**Tuning the density of GaInAsP (Pmm2) by biaxial strain in the (001) plane**

At which biaxial strain in the (001) plane does the density of GaInAsP (Pmm2) reach 4.910 g/cm³, within 0.006 g/cm³? MACE-MPA-0+D3(BJ) calculations in MACE 0.3.16 answer this. Only -1.5, -0.75, 0, +0.75 and +1.5 % are available as settings for the runs.

We start at 0 % and obtain 4.956 g/cm³. The current result is too high. Because stretching a crystal usually lowers its density, the step goes to +1.5 %. It gives 4.900 g/cm³.

The results at 0 % and +1.5 % lie on either side of the target. The intermediate setting +0.75 % gives 4.929 g/cm³. Neither +0.75 % nor +1.5 %, two neighbouring settings, gives a result within the tolerance, although 4.910 g/cm³ lies between their results. +1.5 % comes closest with 4.900 g/cm³. The interpolated setting is about +1.24 %.